# Formation energy across crystals that contain lead: finding a match to the target

The aim is to find, among 15 crystals that contain lead, a crystal whose formation energy is 0.67 eV/atom to within 0.10 eV/atom. Each candidate is calculated in turn with PBEsol using Quantum ESPRESSO. Below are the candidates together with their mean atomic mass, which is known already.

| candidate | structure | mean atomic mass (u) |
|---|---|---|
| Zn5PbSe3S3 | Cm | 72.3 |
| CdPbTe2 | Cm | 143.7 |
| ZnPbS2 | Pmmn | 84.2 |
| MnPb | P2_13 | 131.1 |
| ZrPbSeO2 | P4/mmm | 81.9 |
| HfCuPbO4 | I4mm | 73.3 |
| SnPb7Se4S4 | Cmmm | 125.8 |
| Cs2Pb2I3Br3 | Pmm2 | 130.1 |
| Ga2Pb | CdI2 type | 115.5 |
| Ir2Pb2O5 | P4/mmm | 97.6 |
| Sr2TiPbO6 | I4/m | 52.6 |
| MoPb2 | P6_222 | 170.1 |
| CaPbF4 | R-3m | 53.9 |
| ZnPb4Se5 | I-4m2 | 128.9 |
| HgPb5Se2S4 | P-6m2 | 126.9 |

For crystals that contain lead, earlier results show that the formation energy is mostly higher where the mean atomic mass is higher, so the search follows that trend.

The search begins with ZrPbSeO2, for which the formation energy is −1.88 eV/atom.

That is too low, so the next candidate should have a mean atomic mass that is higher: CdPbTe2, with 143.7 u. It gives −0.31 eV/atom.

As the result lies below the target, the search continues with MoPb2, where the mean atomic mass is higher at 170.1 u, and obtains 0.67 eV/atom.

That matches the target of 0.67 eV/atom, and the search ends after three runs.